Here the task is to find the biaxial strain in the (001) plane that brings the volume per atom of TiO2 (Pbca) to 11.109 Å³, with a tolerance of 0.008 Å³. The runs are done with SevenNet-0 in SevenNet 0.13.0. The runs I have available cover -0.5, 0, +0.5 and +1 % and nothing in between.

To start, I take −0.5 % and get 11.009 Å³. Since the value is too low and stretching a crystal usually gives it more volume, I shift to 0 %. The result there is 11.060 Å³.

The linear estimate from the last two runs is about +0.48 %. The nearest setting I can use is +0.5 %, and there I obtain 11.108 Å³. This is close enough to the target of 11.109 Å³, and the search ends after three runs.